The question here is which of 10 films with (11-20) faces has a surface energy of 0.28 J/m², within 0.03 J/m². The surface energy is calculated with PET-MAD-S 1.6 in UPET, one candidate at a time.

We already have the mean nearest-neighbour distance of every candidate from earlier calculations. These values are:

| candidate | crystal structure | film | mean nearest-neighbour distance (Å) |
|---|---|---|---|
| Zn4TeSe2S(11-20) | P3m1 | 10.2 Å | 2.3944 |
| Al2GaIn2As5(11-20) | R3m | 6.2 Å | 2.4948 |
| ZrHfN2(11-20) | P-6m2 | 9.4 Å | 2.1874 |
| CaCd2As2(11-20) | P-3m1 | 8.9 Å | 2.7272 |
| Pb3SeS2(11-20) | P-3m1 | 8.6 Å | 2.7555 |
| MgTe(11-20) | wurtzite | 11.4 Å | 2.7552 |
| Sn2SeS(11-20) | R-3m | 8.4 Å | 2.6702 |
| NaNbSeS(11-20) | P-6m2 | 6.8 Å | 2.5572 |
| AlIn2Sb3(11-20) | P3m1 | 9.0 Å | 2.7338 |
| CuAuSn2(11-20) | P-3m1 | 4.2 Å | 2.5995 |

Among films with (11-20) faces, a larger mean nearest-neighbour distance has mostly gone with a lower surface energy in earlier results. We use this to pick the next candidate.

For the first candidate, AlIn2Sb3(11-20), the surface energy comes out as 0.50 J/m².

The value is too high, which points to a larger mean nearest-neighbour distance. The next choice, Pb3SeS2(11-20) at 2.7555 Å, yields 0.28 J/m².

The search therefore ends with this crystal.